Question: what biaxial strain in the (0001) plane gives MgH2O2 (P-3m1) a mean nearest-neighbour distance of 1.2054 Å, within 0.0004 Å? The runs below use PET-OMat-S+D3(BJ) as implemented in UPET 0.3.1. I can run calculations only at the following settings: 0, +1, +2 and +3 %.

Run one, at 0 %: 1.1971 Å. So far the result is too low. Because stretching a crystal usually moves its atoms apart, the next run used +1 %. It gives 1.1999 Å. Fitting a straight line to the last two runs, I expect the target near +3.0 %. The run at +3 %, the nearest option, gives 1.2054 Å. The value is close enough to 1.2054 Å, so I end the search after three runs.